Adjusting share of S replaced by Se to reach a target lattice parameter a for ZrS2 (P2_1/c)

Which share of S replaced by Se gives ZrS2 (P2_1/c) a lattice parameter a of 6.5275 Å, within 0.0200 Å? Each run is a PET-MAD-S 1.6 calculation in UPET 0.3.1. Runs are limited to 0, 37.5, 62.5, 75 and 100 %.

First run at 0 %: 6.2290 Å. First run at an extreme setting: the value is too low. All remaining settings lie on one side of it. Next is 62.5 %, with a result of 6.4118 Å.

Not far enough yet. 100 %, further on, yields 6.5388 Å. This meets the target within the tolerance, and no further runs are needed.